For GaAgSO (Pmm2), we search for the biaxial strain in the (010) plane that gives a mean nearest-neighbour distance of 2.098 Å within 0.002 Å, calculating each setting with PET-MAD-S 1.6 in UPET. Keep in mind that calculations are available only at -3.6, -2.4, -1.2 and 0 %, so the answer has to be one of these settings.

Starting at −2.4 %, we find 2.087 Å.

So far the result is too low. Recall that stretching a crystal usually moves its atoms apart. Following that, we try 0 % next and obtain 2.108 Å.

Drawing a straight line through the last two results, we expect the target at about −1.1 %. The nearest setting we can use is −1.2 %, and it gives 2.097 Å.

At −1.2 % we obtain 2.097 Å, which is close enough to 2.098 Å. The search took three runs.